Finding the right pressure for a chosen net spin moment per atom in NbCoCu (Imma)

We look for the pressure that gives NbCoCu (Imma) a net spin moment per atom of 0.041 μB, within 0.005 μB. Each run is a PBEsol calculation in the unnamed code. Runs were possible at a fixed set of settings only. These were 0, 3, 6 and 12 GPa.

A first calculation at 0 GPa gives 0.098 μB. The search began at an extreme setting. The result came out too high. Only settings on one side can bring it down, so 6 GPa is next. The new value is 0.041 μB. That meets the target of 0.041 μB, so the search is over.